Screening of crystals of space group R3m for a chosen band gap

Which of 8 crystals of space group R3m has a band gap of 1.10 eV, within 0.05 eV? We calculate band gap for one candidate at a time, at the LDA level with VASP. Geometry relaxation had been carried out with r2SCAN before these calculations.

The table below lists the known mean atomic mass of every candidate.

\begin{tabular}{lr}
\hline
candidate & mean atomic mass (u) \\
\hline
Ti2MnCoSb2 & 75.52 \\
AlGa4As5 & 68.05 \\
AlGa2InP4 & 50.64 \\
Zr2W2C3 & 83.74 \\
CuGePS & 49.80 \\
CaZnO2 & 34.36 \\
Al7As6P & 47.81 \\
SiGe3 & 61.49 \\
\hline
\end{tabular}

The choice of candidates relies on a trend from earlier results for crystals of space group R3m: a higher mean atomic mass mostly goes with a smaller band gap. We begin with CuGePS, obtaining 0.00 eV. Next is CaZnO2, whose mean atomic mass of 34.36 u is lower. Its result is 2.27 eV. From a straight line through the two latest points, the target lies near a mean atomic mass of 42.32 u. We calculate Al7As6P, at 47.81 u, and obtain 1.30 eV. The search concluded without a match. Based on the results obtained and the rule guiding the selection, the desired crystal should have a mean atomic mass between 47.81 u and 49.80 u, yet none of the remaining untried candidates falls within this range. The closest computed value, 1.30 eV, was found for Al7As6P.